We look for the share of Ni replaced by Co that gives Fe3Ni8Pt (Pmmm) a lattice parameter a of 3.563 Å, within 0.001 Å. Each run is a PBEsol calculation in the unnamed plane-wave code. You can run the calculation at 0, 3.12, 6.25 and 12.5 %, but at no other setting.

Run 1 is at 3.12 %. We get 3.551 Å. The result is below the target. To find the direction, we run at 0 %. This gives 3.544 Å. A straight line through the last two runs reaches the target at about 8.5 %. The nearest available setting is 6.25 %. It gives 3.563 Å. We are close enough to 3.563 Å now, so we stop. In total we made three runs.